Goal: a band gap of 1.05 eV, within 0.10 eV, among 10 crystals of three elements. Method PBE+D3, program GPAW, one crystal per run. Input structures: relaxed with PBEsol.

Known mean atomic mass for all candidates:

| candidate | structure | mean atomic mass (u) |
|---|---|---|
| In2Se2S | P1 | 83.9 |
| ZnBeHg2 | P2_1 | 118.9 |
| NaInS2 | Pna2_1 | 50.5 |
| MgCdF4 | Cmmm | 35.5 |
| In3AsP2 | Imm2 | 80.2 |
| MgGa2O4 | spinel | 32.5 |
| Ag4AsBr | R-3m | 97.7 |
| Hg5Te4S | Imm2 | 154.5 |
| Ag3PS4 | Pmn2_1 | 60.4 |
| CdCu3S4 | P3m1 | 53.9 |

Earlier results for crystals of three elements show that a higher mean atomic mass mostly goes with a smaller band gap. This guides the choice of candidates here.

First candidate: ZnBeHg2. Band gap: 0.00 eV. Below target, so lower mean atomic mass next: Ag4AsBr, mean atomic mass 97.7 u, gives 0.00 eV. To bring the result up, Ag3PS4 is calculated next, with a lower mean atomic mass of 60.4 u. It gives 1.07 eV. Accepted as the crystal looked for. Total: three runs.